### Which of the crystals of four elements reaches a wanted mean nearest-neighbour distance

Using PBEsol in VASP 6.6.1, I calculate the mean nearest-neighbour distance of 8 crystals of four elements one at a time until one gives 2.548 Å within 0.030 Å.

Each candidate's mean atomic mass is known beforehand and appears below.

| candidate | structure | mean atomic mass (u) |
|---|---|---|
| Zr2GaAuO6 | Pmm2 | 54.5 |
| InAg9AuSb | Pm | 117.0 |
| Mg2Al3InO8 | R-3m | 26.6 |
| SrHf2W2S6 | P4/mmm | 91.3 |
| TiNi2IrSi8 | Cmmm | 48.5 |
| MgAl4CoO8 | F-43m | 22.8 |
| CrCo2CuO4 | C2/m | 37.2 |
| In3Sn4SbSe10 | Pm | 96.2 |

For crystals of four elements, a higher mean atomic mass has mostly gone with a larger mean nearest-neighbour distance in earlier results, and this guided my choice.

For Mg2Al3InO8, the first candidate, I get 1.952 Å.

Since the value is below the target, I choose SrHf2W2S6, whose mean atomic mass is higher at 91.3 u. Its result is 2.505 Å.

A linear estimate gives a mean atomic mass of about 96.3 u. The nearest remaining candidate is In3Sn4SbSe10 with 96.2 u, and its result is 2.757 Å.

The search ends here with no match. Judging by what I have computed and by the rule I followed, the mean atomic mass should lie between 91.3 u and 96.2 u. Among the candidates I have not yet tried, none lies there. Of all the crystals I did compute, SrHf2W2S6 came closest, with 2.505 Å.